I want to know at which biaxial strain in the (0001) plane the volume per atom of SiO2 (P6_222) comes to 13.65 Å³, within 0.03 Å³. To find out, I run PBE calculations in CP2K. The settings at which I am able to carry out runs are -3, -2, -1 and 0 %.

My first run is at 0 %. The result is 13.98 Å³.

My result is too high at this point. Since stretching a crystal usually gives it more volume, the next setting should be −2 %. It gives 13.73 Å³.

Fitting a straight line through the two latest runs, I estimate −2.6 %. At −3 %, the closest setting available, the value is 13.59 Å³.

The search ends without a match. −3 % and −2 % are neighbouring settings whose results bracket 13.65 Å³, yet both miss the tolerance. I report −3 % as the closest, at 13.59 Å³, and a linear interpolation puts the target near −2.6 %.